**Matching a wanted mean nearest-neighbour distance within crystals of four elements**

Which of 9 crystals of four elements has a mean nearest-neighbour distance of 2.8110 Å, within 0.0200 Å? The mean nearest-neighbour distance is calculated for one candidate at a time with MACE-MPA-0 in MACE. The table below gives the known mean atomic mass of every candidate.

| candidate | structure | mean atomic mass (u) |
|---|---|---|
| Co4NiPtRu2 | P2/m | 86.5 |
| LaFePtSn2 | I-4m2 | 125.5 |
| La2TiFeO6 | Fm-3m | 47.8 |
| Ba2CaSn3O9 | P4/mmm | 54.3 |
| Y4AlGaAs6 | P3m1 | 75.2 |
| InAuPd2Sn | P3m1 | 128.7 |
| Mg2ZnCuO4 | P4mm | 30.2 |
| Nb2VRuO8 | Immm | 38.8 |
| AlGaIn2P4 | Pmm2 | 56.3 |

The choice of candidate follows a pattern seen earlier for crystals of four elements. Where the mean atomic mass is higher, the mean nearest-neighbour distance is mostly larger as well.

Starting with AlGaIn2P4, we obtain a mean nearest-neighbour distance of 2.4498 Å.

The last value is too low. A higher mean atomic mass points to Co4NiPtRu2, at 86.5 u, which gives 2.5431 Å.

To raise the result, we choose LaFePtSn2, whose mean atomic mass of 125.5 u is higher. The calculation gives 2.7995 Å.

Its value matches the target of 2.8110 Å within the tolerance, so this is the crystal the search looked for.